Here is the question. Which of these 9 crystals of space group R3m has a Young's modulus of 58.5 GPa, within 10.0 GPa? We calculate the Young's modulus one candidate at a time, with PET-OMat-S in UPET. Here is the mean nearest-neighbour distance of each candidate. We know these from earlier calculations.

```
candidate   mean nearest-neighbour distance (Å)
Ga5Sb3AsP                                2.5381
HfTaNb2C4                                2.2522
CdPb4Te4Se                               3.1625
HfMoCN                                   2.2038
Ga5Sb2As2P                               2.5026
LiFe6SiGe3                               2.4397
GaIn2As2P5                               2.4337
NaSbSeS                                  2.8554
Sc2AlGa2N5                               2.1496
```

For crystals of space group R3m, a larger mean nearest-neighbour distance mostly goes with a lower Young's modulus. That is what earlier results show. So it guides which candidate we pick.

1. We calculate LiFe6SiGe3 first and get 161.0 GPa.
2. Too high. We move to Ga5Sb2As2P, whose mean nearest-neighbour distance is larger at 2.5026 Å. That gives 82.8 GPa.
3. Draw a straight line through the last two results. It puts the target at a mean nearest-neighbour distance of about 2.5221 Å. Of the crystals left, Ga5Sb3AsP comes nearest, at 2.5381 Å. It gives 77.1 GPa.
4. The value is above the target. Next comes a crystal with a larger mean nearest-neighbour distance: NaSbSeS, at 2.8554 Å. Its result is 53.1 GPa.

This meets 58.5 GPa within the tolerance. So the search has found its crystal.